The aim is to find the thickness of a film with (10-11) faces at which CaZn2Sb2 (P-3m1) has an ionisation energy of 4.26 eV, to within 0.02 eV. I use PBE in VASP 6.6.1. I can run calculations only at the following settings: 3.5, 6.9, 10.4 and 13.8 Å.

At 10.4 Å, the result is 4.04 eV. Too low so far. I probe 13.8 Å to see which way the value moves, and obtain 3.94 eV. Wrong direction. I switch to 6.9 Å on the other side and get 4.26 eV. This meets the target within the tolerance, which ends the search after three runs.